Selecting one of the crystals of space group I4/mcm by its net spin moment per atom

The question was which of 9 crystals of space group I4/mcm had a net spin moment per atom of 0.350 μB, within 0.030 μB. The net spin moment per atom was calculated with PBE in the unnamed code, one candidate at a time. Values of the mean nearest-neighbour distance, known for each candidate from earlier work, are given in the table below.

| candidate | mean nearest-neighbour distance (Å) |
|---|---|
| MnGe2 | 2.549 |
| CrSb2 | 2.849 |
| SrRuO3 | 2.113 |
| ZnCuF4 | 1.974 |
| CdCuF4 | 1.997 |
| Fe2B | 2.145 |
| CaMnF4 | 2.135 |
| Co2B | 2.127 |
| SrMnF4 | 2.139 |

In choosing among the candidates, use was made of earlier results for crystals of space group I4/mcm: those with a larger mean nearest-neighbour distance had mostly shown a larger net spin moment per atom.

The first candidate was Co2B, whose net spin moment per atom came out at 0.691 μB. The value lay above the target. The next candidate therefore had a smaller mean nearest-neighbour distance: ZnCuF4, with 1.974 Å, which gave 0.167 μB. A linear estimate from the last two results placed the target near a mean nearest-neighbour distance of 2.027 Å. The closest remaining candidate was CdCuF4, with 1.997 Å, which gave 0.167 μB. As the value was below the target, SrRuO3 was calculated next, having a larger mean nearest-neighbour distance, 2.113 Å. It gave 0.364 μB. It was thus the crystal that had been looked for, with a result matching the target of 0.350 μB.